### Search among crystals that contain arsenic for a target elastic constant C44

The question was which of 9 crystals that contain arsenic has an elastic constant C44 of 6.78 GPa, within 1.00 GPa. We calculated the elastic constant C44 for one candidate at a time with PBE+D3(BJ) in the unnamed code. From earlier calculations we had the following values of formation energy for the candidates.

```
candidate            formation energy (eV/atom)
Ge3As4 (P-43m)                           0.0245
Al4B4AsP3N4 (P-6m2)                     −0.3748
CaAsTe3 (R-3)                           −0.5131
Cd2AsCl (R3m)                           −0.3412
LuTlAsCl (R3m)                          −1.1647
Si3As4 (P-43m)                          −0.0070
TiAsCl (P3m1)                           −0.9239
As4Te3S3 (R3m)                          −0.1130
BiAsTe2Se (R3m)                         −0.1650
```

For crystals that contain arsenic, earlier results indicated that the elastic constant C44 is mostly higher where the formation energy is higher. The choice was guided by this.

For As4Te3S3, the first candidate, the result was 26.28 GPa. Too high. The next candidate, CaAsTe3, had a lower formation energy of −0.5131 eV/atom and came out at 14.37 GPa. The value was above the target. We moved to a lower formation energy and took TiAsCl (−0.9239 eV/atom), which gave 12.88 GPa. Since the result was too high, we chose LuTlAsCl, with a lower formation energy (−1.1647 eV/atom). Its result was 6.97 GPa. It was within the tolerance, so this crystal was the one sought and the search stopped.